Using PBEsol in VASP 6.6.1, runs on ZnCu2SnSe3S (Cm) are made at several values of biaxial strain in the (001) plane until the density comes to 5.438 g/cm³, within 0.005 g/cm³. The accessible settings are limited to 0, +1, +2 and +3 %, and the answer is therefore confined to these values.

The initial run at +3 % returned 5.407 g/cm³. It is known that stretching a crystal usually lowers its density. As the present value is too low, the search moved to +2 %, which gave 5.439 g/cm³. The target is thus met within the tolerance, and the search concludes.